Density across crystals of space group P4/mmm: locating a wanted value

Our target is a density of 4.8 g/cm³, with a tolerance of 0.3 g/cm³, somewhere among 10 crystals of space group P4/mmm. We calculate the candidates one by one with PBE in VASP 6.6.1.

We already have the mean atomic mass for all candidates, as listed here.

```
candidate	mean atomic mass (u)
Rb2Hg	124
TiTa7	164
Be4InN	27
ZrAl3N4	29
AlCo	43
ZnCd3Se3S	84
W3SiGe	130
EuZrF4	53
Ge3SnTe4	106
GaH	35
```

Earlier results for crystals of space group P4/mmm show that those with a higher mean atomic mass mostly have a higher density. This guides which candidate to try next.

First up is EuZrF4, with a result of 6.0 g/cm³. The result is above the target. We move to a crystal with a lower mean atomic mass, GaH at 35 u, and obtain 4.8 g/cm³. That settles it after two runs: this crystal is the one we were looking for.